Screening of crystals of space group Pm-3m for a given bulk modulus

Calculations with r2SCAN in GPAW were used to find which of 11 crystals of space group Pm-3m has a bulk modulus of 77 GPa, within 6 GPa. We calculated one candidate at a time.

Earlier calculations provide the mean nearest-neighbour distance for every candidate. These values are given in the following table.

\begin{tabular}{lr}
\hline
candidate & mean nearest-neighbour distance (Å) \\
\hline
SrB6 & 1.90 \\
LuB6 & 1.81 \\
Al4Te3S & 2.85 \\
Se & 2.81 \\
HfTa3C4 & 2.25 \\
Al4TeS3 & 2.69 \\
CdNi3C & 2.07 \\
Sn & 3.05 \\
Ca3AsCl3 & 2.88 \\
Te & 3.18 \\
Na3LiH4 & 2.32 \\
\hline
\end{tabular}

Earlier results for crystals of space group Pm-3m show that those with a larger mean nearest-neighbour distance mostly have a lower bulk modulus. This trend guides the choice of candidates.

The first calculation, for HfTa3C4, gave 313 GPa.

To lower the result, the next candidate needed a larger mean nearest-neighbour distance. Te, with 3.18 Å, gave 55 GPa.

From the last two results, a linear estimate puts the target at a mean nearest-neighbour distance of roughly 3.10 Å. Among those left, Sn is nearest with 3.05 Å. It yielded 54 GPa.

With Sn, the result moved away from the target. This shows that the mean nearest-neighbour distance is not the whole story. To raise the result, the next candidate needed a smaller mean nearest-neighbour distance. Ca3AsCl3, with 2.88 Å, gave 42 GPa.

The result for Ca3AsCl3 moved away from the target, against the rule of thumb. So the mean nearest-neighbour distance is not all that counts. To raise the result, the next candidate needed a smaller mean nearest-neighbour distance. Al4TeS3, with 2.69 Å, gave 71 GPa.

It is therefore the crystal that was looked for. The search required five runs.